Memo: ionisation energy requirement and candidate selection among sheets that contain arsenic

Using GPAW with PBE0@PBE, 9 sheets that contain arsenic are screened one at a time for an ionisation energy of 6.233 eV, within 0.030 eV. Relaxation of the crystal structures had been carried out with PBE beforehand. From earlier calculations, the band gap of each candidate is:

| candidate | band gap (eV) |
|---|---|
| As2Se3 | 1.826 |
| BiAsTe2Se | 1.532 |
| Si5GeAs3P3 | 3.048 |
| As2Te3 | 1.526 |
| SiGe5As3P3 | 2.799 |
| SiGeAsP | 2.920 |
| Bi2As4Te3Se6 | 1.727 |
| As2S3 | 2.390 |
| Ge2AsP | 2.765 |

Earlier results for sheets that contain arsenic show that those with a larger band gap mostly have a higher ionisation energy. This guides the choice of candidates. The first candidate is SiGe5As3P3, and its ionisation energy comes out as 6.112 eV. The value is below target. A larger band gap should help, so Si5GeAs3P3 (band gap 3.048 eV) was run next and gives 6.298 eV. From the last two results, a linear estimate calls for a band gap of roughly 2.961 eV. Next is SiGeAsP, with 2.920 eV, returning 6.243 eV. This is the crystal the search was looking for, so it ends here.